The task is to find, among 12 films that contain gallium, a crystal whose ionisation energy is 7.253 eV to within 0.090 eV. Candidates are computed one by one with optB88-vdW in SIESTA 5.4.2. Note for reference: the atomic positions and cells were relaxed with PBEsol before these calculations were run.

The following table collects the band gap of the candidates, as found in earlier calculations.

| candidate | crystal structure | film | band gap (eV) |
|---|---|---|---|
| Ga2InP3(010) | Imm2 | 17.7 Å | 0.876 |
| AlGa3In2N6(10-10) | P31m | 4.9 Å | 0.736 |
| GaIn3N4(010) | Cm | 8.6 Å | 0.587 |
| Ga2O3(100) | C2/m | 6.0 Å | 2.179 |
| GaBP2(11-20) | P3m1 | 3.5 Å | 1.260 |
| Al3GaO6(0001) | – | 9 Å, Ga at the surface | 4.060 |
| Ga2InAs3(11-20) | P3m1 | 4.1 Å | 1.617 |
| GaIn2As3(11-20) | P3m1 | 6.3 Å | 0.450 |
| GaInSbAs(11-20) | P3m1 | 6.5 Å | 0.692 |
| TaGaO4(110) | I4_1/amd | 4.5 Å | 2.500 |
| GaIn4P5(100) | Imm2 | 8.2 Å | 1.305 |
| GaInSbP(11-20) | R3m | 8.4 Å | 0.902 |

For films that contain gallium, previous results suggest that the ionisation energy is mostly higher where the band gap is larger. The choice is guided by this.

The search begins with TaGaO4(110), which gives 8.157 eV.

Too high. The next candidate, GaIn4P5(100), has a smaller band gap (1.305 eV) and gives 5.263 eV.

A straight line through the last two results puts the target at a band gap of about 2.127 eV. Of the candidates left, Ga2O3(100) comes nearest (2.179 eV), and it gives 7.292 eV.

The search is therefore over: this crystal meets the requirement.